Search among crystals of three elements for a target estimated Vickers hardness

Among 10 crystals of three elements, I searched for one with an estimated Vickers hardness within 0.5 GPa of 6.3 GPa, calculating the candidates one at a time with MACE-MPA-0 in MACE.

Earlier calculations give the bulk modulus of all candidates, as listed below.

```
candidate	structure	bulk modulus (GPa)
SiGe5N8	R-3m	206
GaB3Sb4	P-43m	88
Ge2SnC3	P3m1	137
AlIn2P3	P3m1	77
B2AsP	P-4m2	166
InB3P4	P-43m	112
Si2Ge3Sn	Cm	63
Al3InN4	P-43m	186
InBSb2	P3m1	46
InBSb2	R3m	39
```

I relied on a trend seen in earlier results for crystals of three elements: where the bulk modulus is higher, the estimated Vickers hardness is mostly higher as well. The first candidate is AlIn2P3, and its estimated Vickers hardness comes out as 5.0 GPa. Since the result is too low, the next candidate has a higher bulk modulus. I chose GaB3Sb4 (88 GPa), which gives 5.7 GPa. The linear estimate from the last two results is a bulk modulus of about 97 GPa. Among the remaining crystals, InB3P4 with 112 GPa is nearest, and its result is 6.5 GPa. I therefore take this crystal as the answer to the search, after three runs in total.